# The density of states near the Fermi level of crystals that contain germanium and the search for a prescribed value

Among 11 crystals that contain germanium, a crystal is sought whose density of states near the Fermi level is 0.62 states/eV per atom, to within 0.02 states/eV per atom. For this purpose the density of states near the Fermi level is calculated candidate by candidate with PBEsol using Quantum ESPRESSO. The volume per atom of each candidate is known from earlier calculations and is listed in the table below.

| candidate | structure | volume per atom (Å³) |
|---|---|---|
| CoRuSiGe | Pmn2_1 | 13.029 |
| Cr3Ge | Cmmm | 12.045 |
| MnPtGe | P4_2/mmc | 17.209 |
| Cr3Ge | Pm-3n | 11.604 |
| PdPtGe2 | Pmn2_1 | 15.971 |
| IrRuGe | P6_3/mmc | 13.906 |
| HfRhGe | P-62m | 16.061 |
| TaPtGe | P4/nmm | 16.679 |
| SiGe5C2 | R3m | 16.631 |
| PdPtGe2 | P2_1/m | 15.980 |
| VAlGe | Fdd2 | 14.225 |

Among crystals that contain germanium, earlier results indicate that the density of states near the Fermi level is mostly lower where the volume per atom is larger. The candidates are selected with this in mind.

The search begins with Cr3Ge (Cmmm), and its density of states near the Fermi level is found to be 0.88 states/eV per atom. To lower the result, a crystal with a larger volume per atom is required, and VAlGe, with 14.225 Å³, is selected. It gives 0.42 states/eV per atom. If the last two results are joined by a straight line, the target corresponds to a volume per atom of about 13.277 Å³. Among the remaining crystals, CoRuSiGe, at 13.029 Å³, lies nearest. It yields 0.61 states/eV per atom. This crystal meets the target of 0.62 states/eV per atom within the tolerance and is thus the one that was sought. The search required three runs.